I wanted to find the biaxial strain in the (100) plane at which NiGe (Pnma) has a volume per atom of 13.462 Å³ (tolerance 0.010 Å³), so I ran UPET with PET-OMat-S at several settings. Of all the settings, only -2.4, -1.6, -0.8 and 0 % are open to me for runs.

The first calculation was at 0 %. It came out at 13.640 Å³.

The value so far was too high. Since stretching a crystal usually gives it more volume, I knew which side to go to, and the next run at -1.6 % gave 13.469 Å³.

This meets the target of 13.462 Å³ within the tolerance, and I ended the search after two runs.